**A crystal with the target band gap among crystals of space group Cmc2_1**

I looked for a crystal among 11 crystals of space group Cmc2_1 whose band gap is 4.56 eV, allowing 0.20 eV either way, using HSE06@PBE in GPAW on one candidate at a time. Before these calculations I relaxed the structures with rev-vdW-DF2. Below are the candidates with their known mean atomic mass.

| candidate | mean atomic mass (u) |
|---|---|
| AsN | 44.46 |
| GeO | 44.31 |
| GeSnSe2 | 87.32 |
| MgGeO2 | 32.23 |
| ClF3 | 23.11 |
| IF3 | 45.97 |
| HfGeTe4 | 126.92 |
| Sn2SbS2Cl3 | 66.21 |
| HF | 10.00 |
| GePbO2 | 77.96 |
| BrF3 | 34.22 |

Earlier results for crystals of space group Cmc2_1 show that those with a higher mean atomic mass mostly have a smaller band gap. I use this to guide the choice.

1. My first calculation is for IF3. The result is 3.24 eV.
2. The value falls short, so the next candidate is MgGeO2, with the lower mean atomic mass of 32.23 u. I get 2.74 eV.
3. With MgGeO2 the value went the wrong way, contrary to the rule of thumb. The mean atomic mass alone does not decide it, and I go on. To bring the value up I go to a lower mean atomic mass: HF at 10.00 u gives 10.27 eV.
4. Going by a straight line through the last two results, the target lies near a mean atomic mass of 26.86 u. The closest remaining candidate is ClF3, at 23.11 u, which gives 4.61 eV.

That matches the target of 4.56 eV, so the search ends here after four runs.